# Which of the crystals of space group Immm has the wanted formation energy

Here the target is a formation energy of −2.542 eV/atom, within 0.070 eV/atom. There are 12 crystals of space group Immm to choose from. We work through them one at a time with PBE in the unnamed code.

Earlier calculations give the mean nearest-neighbour distance of each candidate. They are listed below.

| candidate | mean nearest-neighbour distance (Å) |
|---|---|
| HfTa2C3 | 2.251 |
| TiSn3O8 | 2.022 |
| Co2NiSi6 | 2.318 |
| Fe2CoPt | 2.481 |
| Ni4PtSi10 | 2.370 |
| Li2Ag2SO | 2.104 |
| GeSnO4 | 1.950 |
| Rb2NiTe2 | 3.014 |
| Ta3Mo2C5 | 2.211 |
| Ge3Se2S | 2.768 |
| HfV3O8 | 1.945 |
| Hf2MoN3 | 2.220 |

Earlier work on crystals of space group Immm helps here. In those crystals, the formation energy mostly rises as the mean nearest-neighbour distance rises. So we pick candidates accordingly.

Our first choice is Ni4PtSi10. The calculation gives −0.358 eV/atom. That is too high. So we pick a crystal with a smaller mean nearest-neighbour distance: HfV3O8, whose mean nearest-neighbour distance is 1.945 Å. It gives −2.558 eV/atom. The search ends here. This crystal is the one.